Li2AgGe (R-3m): finding the pressure for a given lattice parameter c

Which pressure gives Li2AgGe (R-3m) a lattice parameter c of 42.323 Å, within 0.060 Å? Runs with r2SCAN in the unnamed plane-wave code settle this. The runs are restricted to 0, 1.5, 3 and 6 GPa, and no other settings are available.

A first calculation at 0 GPa yields 42.673 Å. The current result is too high. Given that pressure usually shortens the lattice parameters, 3 GPa is the sensible next choice, and it yields 41.972 Å. Linearly, the target would lie at about 1.5 GPa. The closest setting available is 1.5 GPa. It gives 42.298 Å. The result agrees with the target of 42.323 Å within the tolerance, so no further runs are needed.